**Searching sheets that contain hafnium for one with the wanted band gap**

Among 10 sheets that contain hafnium, the aim was to find one whose band gap is 1.10 eV, give or take 0.04 eV. Each candidate was calculated in turn with rev-vdW-DF2, using Quantum ESPRESSO 7.5. The table below gives the mean nearest-neighbour distance for each candidate, taken from earlier calculations.

\begin{tabular}{lrr}
\hline
candidate & form & mean nearest-neighbour distance (Å) \\
\hline
HfS2 & single layer & 2.5691 \\
HfSnTe2Se2 & 2 layers & 2.7435 \\
ZrHf3Se8 & single layer & 2.6792 \\
Zr2Hf3S10 & single layer & 2.5516 \\
HfTeSe & single layer & 2.7402 \\
HfTiTe2Se2 & single layer & 2.6579 \\
ZrHfS4 & single layer & 2.5515 \\
ZrHf2Se5S & 2 layers & 2.6324 \\
Hf3Se5S & 2 layers & 2.6192 \\
HfWSe4 & 2 layers & 2.5831 \\
\hline
\end{tabular}

Earlier results for sheets that contain hafnium show that those with a larger mean nearest-neighbour distance mostly have a smaller band gap, and I used that to guide the choice.

The first candidate was HfTiTe2Se2, with a band gap of 0.00 eV. That is too low, so the next candidate had a smaller mean nearest-neighbour distance: ZrHfS4, at 2.5515 Å. It gave 1.12 eV. This crystal fits the target, so no further candidates needed checking.